# Finding the biaxial strain in the (010) plane at which Fe3NiB4 (Pm) reaches a set volume per atom

For Fe3NiB4 (Pm), the biaxial strain in the (010) plane is sought that brings the volume per atom to 8.15 Å³, within 0.01 Å³, using PBE calculations in VASP. No setting other than 0, +0.8, +1.6 and +2.4 % can be run.

Starting at +1.6 %, the value is 8.07 Å³.

It is known that stretching a crystal usually gives it more volume. The value so far is too low, so the search continues with +2.4 %, which yields 8.15 Å³. The result lies close enough to 8.15 Å³, within the tolerance, and the search is complete.